Find the pressure at which In8Te6SeS (Cmm2) has a volume per atom of 28.98 Å³, within 0.30 Å³. The runs use PBE in CP2K. We may compute the crystal at 0, 1.5, 3 and 4.5 GPa and at no other setting.

The first run, at 0 GPa, gives 32.73 Å³. With the value too high and given that pressure lowers the volume per atom, the search moves to 3 GPa. Result: 28.93 Å³. The result meets the target 28.98 Å³ within the tolerance, so no further run is needed.